### A set volume per atom sought among crystals that contain hydrogen

Aim of this series: pick out, from 13 crystals that contain hydrogen, a crystal with a volume per atom of 5.9 Å³ within 0.7 Å³, calculating one candidate at a time with PBE in VASP. The mean atomic mass of each candidate was already known:

\begin{tabular}{lrr}
\hline
candidate & structure & mean atomic mass (u) \\
\hline
NaH8 & Pm-3m & 3.45 \\
Li2H7 & C2/m & 2.33 \\
Nb2H3 & P-3m1 & 37.77 \\
Hf4H3 & Pm-3m & 102.43 \\
LiH & NiAs type & 3.97 \\
CaGaSiH & P3m1 & 34.72 \\
AlH2 & Cmmm & 9.67 \\
Bi3H & Cu3Au type & 156.99 \\
LiH2 & R-3m & 2.99 \\
Na2H & P4/mmm & 15.66 \\
Al5H & P6/mmm & 22.65 \\
Ga2H & C2/m & 46.82 \\
MoH6 & P4 & 14.57 \\
\hline
\end{tabular}

Earlier results for crystals that contain hydrogen showed that those with a higher mean atomic mass mostly had a larger volume per atom. This guided the choice of candidates.

The search began with AlH2. Result: 8.8 Å³. Too high, so a crystal with a lower mean atomic mass was taken next: Li2H7 (mean atomic mass 2.33 u). It gave 6.5 Å³. The value fell within the tolerance, so the search ended with this crystal.